This run series determines the pressure at which the minimum optical phonon frequency of GeN2 (Pa-3) reaches 230.85 cm⁻¹, within 0.80 cm⁻¹. Each run is a PBEsol calculation in VASP. The available settings are limited to 0, 5, 10, 15 and 20 GPa.

The search starts at 0 GPa. The result is 215.91 cm⁻¹. The first run used the setting at one end of the range, and its value is too low. Only settings on one side of it remain. The next run uses 10 GPa. It gives 224.06 cm⁻¹.

Fitting a straight line to the last two runs gives an estimate of 18.3 GPa. The run is made at 20 GPa, the nearest available setting. The result is 231.11 cm⁻¹. The target of 230.85 cm⁻¹ is reached within the tolerance. The search stops after three runs.